This section reports on a search for the biaxial strain in the (0001) plane at which MgGeN2 (P3m1) attains a minimum direct gap of 2.162 eV, with a tolerance of 0.020 eV. All runs use PBE0 in VASP 6.6.1. All calculations start from structures that had previously been relaxed with PBEsol. Runs are possible at 0, +1, +2 and +3 % and at no other settings.

The initial run was made at +2 % and produced 1.886 eV.

As the value is too low and the direction of the dependence is not yet known, a second run followed at 0 %, with the result 2.155 eV. This lies within the tolerance of the target, and the search is concluded after two runs.